# Locating a target formation energy among crystals that contain yttrium

A crystal with a formation energy of −3.0306 eV/atom, within 0.0600 eV/atom, was searched for among 16 crystals that contain yttrium. To this end, the formation energy was computed with VASP, using PBE, for one candidate at a time. For each candidate, the mean atomic mass is already known and is given in the table below.

| candidate | structure | mean atomic mass (u) |
|---|---|---|
| Na3YMgSe4 | P-43m | 55 |
| LaYCo8B2 | P6/mmm | 60 |
| LaY3Al8 | P-4m2 | 52 |
| Y3Mn2Si3 | Cmcm | 58 |
| CeY | R-3m | 115 |
| Y9Sc2InN12 | C2/m | 49 |
| Y2AlCo2As | P4mm | 66 |
| Y3Ga8Ni3 | Cm | 71 |
| YAlIn2N4 | Cmmm | 50 |
| Y2AlInN4 | P-4m2 | 47 |
| YSc2In3N6 | Cm | 51 |
| YFe11Re | Imm2 | 68 |
| YNbZnPt | Pm | 111 |
| Y2Sc3InP6 | Cm | 51 |
| YAl5Fe2Cu5 | Cm | 50 |
| YPO4 | I4_1/amd | 31 |

Earlier results for crystals that contain yttrium show that those with a higher mean atomic mass mostly have a higher formation energy. This trend was used to guide the choice of candidates. For Na3YMgSe4, the first candidate, the formation energy was calculated as −1.1261 eV/atom. A crystal with a lower mean atomic mass was required, since the result was too high. For YPO4, with 31 u, the calculation yielded −3.0555 eV/atom. Agreement within the tolerance was thereby obtained, and the search among the crystals was ended after two runs.